### Selecting from crystals of space group Fm-3m by mean nearest-neighbour distance

Among 10 crystals of space group Fm-3m, one with a mean nearest-neighbour distance of 2.2673 Å (tolerance 0.0300 Å) is sought. Each candidate is calculated separately, PBE in VASP 6.6.1.

Already available for all candidates is the mean atomic mass:

| candidate | mean atomic mass (u) |
|---|---|
| Cs2AlAgBr6 | 88.01 |
| Cs2TeI6 | 128.31 |
| Al3Au | 69.48 |
| Ba2TaBiO6 | 76.06 |
| InMo3 | 100.67 |
| K2CuBiBr6 | 83.01 |
| Cs2GaAgBr6 | 92.28 |
| Cs2InAgBr6 | 96.79 |
| Li6MnCl8 | 25.35 |
| Ba2ZrHfO6 | 64.04 |

In earlier results for crystals of space group Fm-3m, mean atomic mass and mean nearest-neighbour distance mostly rise together: a higher mean atomic mass goes with a larger mean nearest-neighbour distance. The next candidate is chosen on that basis. Cs2AlAgBr6 is calculated first and gives 2.8536 Å. Too high, so a crystal with a lower mean atomic mass is next: Ba2ZrHfO6 (mean atomic mass 64.04 u). It gives 2.2780 Å. This crystal is the one that was looked for, and the search ends.